# Screening crystals of space group Cm by band gap

Among 15 crystals of space group Cm, we look for one with a band gap of 1.02 eV, within 0.07 eV. We calculate candidates one by one with r2SCAN in the unnamed plane-wave code. We already know the formation energy of each candidate from previous calculations. The values are as follows.

```json
[
  {"candidate": "In5BP6", "formation energy (eV/atom)": -0.261},
  {"candidate": "GaAlAs2", "formation energy (eV/atom)": -0.543},
  {"candidate": "Ga3BSb3N", "formation energy (eV/atom)": 0.123},
  {"candidate": "Y2ScInN4", "formation energy (eV/atom)": -1.475},
  {"candidate": "Si2Ge2SnC", "formation energy (eV/atom)": 0.348},
  {"candidate": "AlIn4Sb5", "formation energy (eV/atom)": -0.243},
  {"candidate": "HgCdSe2", "formation energy (eV/atom)": -0.503},
  {"candidate": "Ti3VSi8", "formation energy (eV/atom)": -0.476},
  {"candidate": "AlGa5As3P2N", "formation energy (eV/atom)": -0.437},
  {"candidate": "Ag10P2S8I3Cl", "formation energy (eV/atom)": -0.333},
  {"candidate": "ZrTaV4", "formation energy (eV/atom)": -0.004},
  {"candidate": "Ga4Te2Se3S", "formation energy (eV/atom)": -0.645},
  {"candidate": "Al2InB3Sb6", "formation energy (eV/atom)": 0.280},
  {"candidate": "Al3GaGeSb2Te", "formation energy (eV/atom)": -0.256},
  {"candidate": "AlGa3PN3", "formation energy (eV/atom)": -0.588}
]
```

Among crystals of space group Cm, a higher formation energy mostly goes with a smaller band gap, according to earlier results. This guides our next pick. For GaAlAs2, our first candidate, the band gap is 1.65 eV. We need a lower value, so we choose Al3GaGeSb2Te, with a higher formation energy of -0.256 eV/atom. Its result is 0.99 eV. This is the crystal we are looking for, so the search stops here.